Setting the volume per atom of ScNbSn4 (F222) by adjusting the biaxial strain in the (010) plane

The task is to find the biaxial strain in the (010) plane that brings the volume per atom of ScNbSn4 (F222) to 22.46 Å³ within 0.07 Å³. I use PBE in VASP for each run. The settings available to me are 0, +1, +2 and +3 %, and nothing in between.

Starting at 0 %, I get 22.29 Å³.

The result is too low. I know that stretching a crystal usually gives it more volume, so the next setting is +2 %. It gives 23.03 Å³.

Since the results at 0 % and +2 % bracket the target, I run next at +1 %, between the two, and get 22.66 Å³.

Between the neighbouring settings 0 % and +1 % the result passes the target of 22.46 Å³, but neither comes close enough. The nearest is 0 % at 22.29 Å³. Interpolating linearly, I estimate the target would be reached at about +0.5 %.